**The Debye temperature across crystals of two elements: a search for one value**

Our goal is a Debye temperature of 899 K, within 40 K, among 13 crystals of two elements. We compute the Debye temperature of one candidate after another with rev-vdW-DF2 in Quantum ESPRESSO 7.5.

Earlier calculations give the mean nearest-neighbour distance of each candidate:

| candidate | mean nearest-neighbour distance (Å) |
|---|---|
| AlN (zinc blende) | 1.9040 |
| PbSe (rock salt) | 3.0841 |
| CdO (rock salt) | 2.3716 |
| PbS (NiAs type) | 2.9913 |
| SiC (zinc blende) | 1.8961 |
| PbS (rock salt) | 2.9716 |
| TlCl (Cmcm) | 3.0093 |
| SnS (Pnma) | 2.6477 |
| InCl (Cmcm) | 2.8767 |
| PbTe (rock salt) | 3.2618 |
| BN (zinc blende) | 1.5677 |
| PbSe (NiAs type) | 3.1018 |
| SiSe2 (I-42d) | 2.3103 |

Earlier results for crystals of two elements show that those with a larger mean nearest-neighbour distance mostly have a lower Debye temperature. We use this to guide the choice.

1. For PbSe (rock salt), our first candidate, the Debye temperature is 202 K.
2. Too low. A smaller mean nearest-neighbour distance should help, so we try CdO (2.3716 Å) and get 341 K.
3. The result falls short, so we pick AlN, whose mean nearest-neighbour distance is smaller at 1.9040 Å. We obtain 923 K.

This is the crystal we are looking for, so the search stops here.